Among 11 crystals of four elements, a crystal with a minimum direct gap of 0.55 eV, within 0.10 eV, was sought. Candidates were calculated one after another using LDA in CP2K 2026.2. Values of volume per atom for each candidate, taken from earlier calculations, were as follows.

| candidate | structure | volume per atom (Å³) |
|---|---|---|
| MgTiB2O6 | R-3 | 8.899 |
| Ga4SbAsP2 | P-42m | 22.210 |
| AlGaInN3 | Cm | 12.105 |
| Cd5TeSeS3 | Imm2 | 26.692 |
| Zn5PbSe3S3 | Cm | 22.130 |
| MgCdSeS | P3m1 | 25.107 |
| Zn5HgTe4Se2 | P3m1 | 26.519 |
| Zn2CdTe2S | Cm | 25.967 |
| YGe2SbTe5 | P3m1 | 28.834 |
| CaCdC2O6 | R-3 | 11.458 |
| MgCdSi2P4 | I-4 | 20.447 |

In earlier results for crystals of four elements, a smaller minimum direct gap was mostly found where the volume per atom was larger. This trend guided the search.

Starting with Zn5HgTe4Se2, the result was 0.29 eV.

Being too low, the value called for a crystal with a smaller volume per atom. MgCdSeS, at 25.107 Å³, was chosen and gave 1.16 eV.

A straight line through the last two results put the target at a volume per atom of about 26.097 Å³. Of the remaining candidates, Zn2CdTe2S came nearest, with 25.967 Å³, and it gave 0.68 eV.

The search ended without a match. Based on the results so far and the rule that guided the search, the wanted crystal was expected to have a volume per atom between 25.967 Å³ and 26.519 Å³, but none of the untried candidates fell in that range. The closest result was that of Zn2CdTe2S, at 0.68 eV.